Among 13 tin-doped crystals, we look for a substitution energy of −1.0 eV, to within 0.2 eV, running PBEsol in the unnamed plane-wave code for one candidate after another. Listed below is the distance to the site's neighbours for each candidate, taken from earlier calculations.

| candidate | crystal structure | defect | mean distance to neighbours (Å) |
|---|---|---|---|
| Zn2CuAs2O8 | P-1 | Sn-doped, cell of 26 atoms | 1.975 |
| Cu3BiSe4 | I-42m | Sn-doped, cell of 32 atoms | 2.603 |
| ZnS | zinc blende | Sn-doped, cell of 32 atoms | 2.701 |
| TaMoN2 | P-6 | Sn-doped, cell of 36 atoms | 2.267 |
| Sc2BiP | P6_3/mmc | Sn-doped, cell of 32 atoms | 3.035 |
| Sc2O3 | C2/m | Sn-doped, cell of 30 atoms | 2.119 |
| La2BiO2 | I4/mmm | Sn-doped, cell of 25 atoms | 3.893 |
| AlGa3O6 | Cm | Sn-doped, cell of 30 atoms | 2.019 |
| Cu3SbSe4 | I-42m | Sn-doped, cell of 32 atoms | 2.590 |
| La2Ti2O7 | Fd-3m | Sn-doped, cell of 44 atoms | 2.074 |
| RuP3 | P-1 | Sn-doped, cell of 48 atoms | 2.445 |
| BaIn9Ir2 | P6/mmm | Sn-doped, cell of 24 atoms | 3.177 |
| Zn3Al2Pt3 | Pm | Sn-doped, cell of 32 atoms | 2.833 |

Among tin-doped crystals, earlier results show that a larger distance to the site's neighbours mostly goes with a lower substitution energy, and the choice follows this. With Sn-doped Zn2CuAs2O8 as the starting point, the result is 1.3 eV. That is too high, so a crystal with a larger distance to the site's neighbours is next: Sn-doped Cu3SbSe4, whose distance to the site's neighbours is 2.590 Å. It gives −0.9 eV. That matches the target of −1.0 eV, so this is the crystal the search was looking for. Total: two runs.